The task is to find one of 10 crystals with the rock-salt structure whose transverse speed of sound is 6.26 km/s, within 0.10 km/s. The transverse speed of sound is obtained from calculations with WC in GPAW 26.7.0, made for a single candidate at a time. The table below lists the mean atomic mass, already known, for each of the candidates.

```
candidate  mean atomic mass (u)
ScN                        29.5
CeS                        86.1
PbS                       119.6
PbSe                      143.1
BaO                        76.7
BaS                        84.7
BaSe                      108.2
LiI                        66.9
GaN                        41.9
TaGe                      126.8
```

Earlier results for crystals with the rock-salt structure show that those with a higher mean atomic mass mostly have a lower transverse speed of sound. This guides the choice among the candidates.

1. The first candidate is CeS, whose transverse speed of sound comes out as 2.81 km/s.
2. This is too low, so a crystal with a lower mean atomic mass comes next: ScN, whose mean atomic mass is 29.5 u. It gives 6.19 km/s.

With this value inside the tolerance, the crystal in question has been found.